I want to find, among 10 crystals of two elements, one with a Young's modulus of 127.97 GPa within 10.00 GPa. Each candidate is calculated separately with r2SCAN in the unnamed code.

From earlier calculations, the candidates have the following mean nearest-neighbour distances.

```
candidate	structure	mean nearest-neighbour distance (Å)
AuSi	NiAs type	2.629
YN	P6_3/mmc	2.320
LuMg3	Cu3Au type	3.247
VCu2	Immm	2.451
ZrN	rock salt	2.293
IrO2	rutile	1.958
LaBi	rock salt	3.330
LaAs	rock salt	3.101
HgTe	P3_221	2.709
LiAg7	Fm-3m	2.887
```

Among crystals of two elements, a larger mean nearest-neighbour distance has mostly gone with a lower Young's modulus in earlier results, and this guides my choice. The first candidate is YN. Its Young's modulus is 146.23 GPa. Too high. I move to a larger mean nearest-neighbour distance and choose AuSi (2.629 Å), which gives 57.45 GPa. I draw a straight line through the last two results. It meets the target at a mean nearest-neighbour distance near 2.384 Å, so I take VCu2, with 2.451 Å, and get 141.30 GPa. I made three runs in total. Taken together with the guiding rule, they narrow the mean nearest-neighbour distance of the wanted crystal to the range between 2.451 Å and 2.629 Å. Among the candidates still untried, none has a mean nearest-neighbour distance there, so I end the search without a result. The closest value was 141.30 GPa, for VCu2.